# Determination of the biaxial strain in the (001) plane yielding a specified band gap for HfWO5 (Pmm2)

A band gap of 1.749 eV, within 0.030 eV, was sought for HfWO5 (Pmm2) by varying the biaxial strain in the (001) plane. All runs were performed with HSE06@PBE in GPAW. Before the present calculations, all structures had been relaxed using r2SCAN. No settings other than -1, 0, +1 and +2 % can be used in the calculations.

The calculation at 0 %, the first of the series, gave 1.331 eV. As the value was too low and the direction of change was not yet known, a second run was made at +1 %. It gave 1.550 eV. A linear estimate from the last two runs places the target near +1.9 %. The run was made at +2 %, the closest setting available, and gave 1.737 eV. With this, the target was reached to within the tolerance after three runs in total.